## Finding the share of P replaced by As that gives MoP (WC type) the wanted density

The question is simple to state: what share of P replaced by As gives MoP (WC type) a density of 7.190 g/cm³, to within 0.070 g/cm³? Calculations with SevenNet-l3i5 in SevenNet provide the answer. I can only run the calculation at the following settings: 0, 33.3, 66.7 and 100 %.

The first run, at 33.3 %, gives 7.715 g/cm³. That is too high, and a single run does not tell me which way to go, so I make a second run at 100 %. It gives 8.627 g/cm³. Since the last step took me further from the target, the next run is at 0 %, on the other side. It yields 7.219 g/cm³. This result lies within the tolerance of the target value, so no further run is needed.